Problem: at which biaxial strain in the (0001) plane does the mean nearest-neighbour distance of V2WMoS8 (P-6m2) reach 2.3699 Å, to within 0.0010 Å? We answer this with rev-vdW-DF2 calculations in VASP. Keep in mind that calculations are available only at -1.5, -0.75, 0, +0.75 and +1.5 %, so the answer has to be one of these settings.

The first run, at 0 %, gives 2.3811 Å. So far the result is too high. Recall that stretching a crystal usually moves its atoms apart. Following that, we try -0.75 % next and obtain 2.3755 Å.

A straight line through the last two runs reaches the target at about -1.50 %. The nearest available setting is -1.5 %, which gives 2.3700 Å. This is within the tolerance, so the search stops here.